### Finding the biaxial strain in the (100) plane at which ZrTiSn2Te8 (P2/m) reaches a wanted density

At which biaxial strain in the (100) plane does the density of ZrTiSn2Te8 (P2/m) reach 6.525 g/cm³, within 0.010 g/cm³? We answer this with PBE+D3(BJ) calculations in GPAW 26.7.0. Runs can be performed at -0.8, 0, +0.8 and +1.6 %, but not at any intermediate setting.

The first calculation, at -0.8 %, yields 6.661 g/cm³. The value we have is too high, and stretching a crystal usually lowers its density. This places the next run at +0.8 %, which returns 6.524 g/cm³. That result meets the target of 6.525 g/cm³ within the tolerance, and we stop after two runs.